The question here is which biaxial strain in the (001) plane brings the maximum zone-centre phonon frequency without LO shift of BaTiO3 (P4mm) to 556.9 cm⁻¹ within 3.0 cm⁻¹. It is answered with PBE calculations in VASP. The choice is limited to -0.75, 0, +0.75 and +1.5 %, because runs were possible only at these settings.

A first run at 0 % results in 572.4 cm⁻¹. Too high so far, and with only one run the direction is not known. A second run at +1.5 % gives 541.0 cm⁻¹. From a straight line through the last two runs, the target should be reached near +0.74 %. The run at +0.75 %, the nearest available setting, gives 556.3 cm⁻¹. The run at +0.75 % gives 556.3 cm⁻¹, which meets the target of 556.9 cm⁻¹. In total, three runs were needed.